The target is a defect formation energy of 1.970 eV, within 0.200 eV. The candidates are 12 point defects in crystals that contain nitrogen. Each is calculated in turn with MACE-MPA-0 in MACE 0.3.16.

From earlier calculations we have the following outward shifts of the neighbours.

| candidate | crystal structure | defect | mean outward shift of neighbours (Å) |
|---|---|---|---|
| Al4GaN5 | R3m | Ga-on-Al antisite (site 2 of 4), cell of 40 atoms | 0.0 |
| Si3Ge3N8 | R3 | N vacancy (next to 3 Si), cell of 27 atoms | 0.0 |
| HfTaCN | Cm | Ta vacancy (site 2 of 3), cell of 23 atoms | 0.1 |
| YSc3AlN5 | Cm | Sc vacancy (site 1 of 3), cell of 49 atoms | 0.2 |
| TaW2N3 | P-6m2 | N vacancy (next to 6 W), cell of 23 atoms | -0.1 |
| In3AsPN | P3m1 | P vacancy, cell of 23 atoms | -0.3 |
| Ti4CN3 | Cmmm | Ti vacancy (next to 1 C and 5 N), cell of 31 atoms | 0.1 |
| MgGa2GeN4 | Pmm2 | Ge-on-Ga antisite, cell of 32 atoms | -0.1 |
| Si5GeN8 | Pm | N vacancy (site 7 of 8), cell of 27 atoms | -0.1 |
| Al2GaInN4 | Pm | Ga vacancy, cell of 31 atoms | 0.1 |
| InAlN2 | Cm | N vacancy (site 1 of 6), cell of 35 atoms | 0.0 |
| AlGaInN3 | P3m1 | Al-on-Ga antisite, cell of 24 atoms | -0.1 |

The choice rests on earlier results for point defects in crystals that contain nitrogen. There, a larger outward shift of the neighbours mostly comes with a higher defect formation energy. The first candidate is the Ge-on-Ga antisite in MgGa2GeN4. Its defect formation energy comes out as 1.105 eV. Too low. The next candidate needs a larger outward shift of the neighbours. We take the Ga-on-Al antisite in Al4GaN5, at 0.0 Å. The result is 1.855 eV. This matches the target of 1.970 eV. The crystal sought is found after two runs.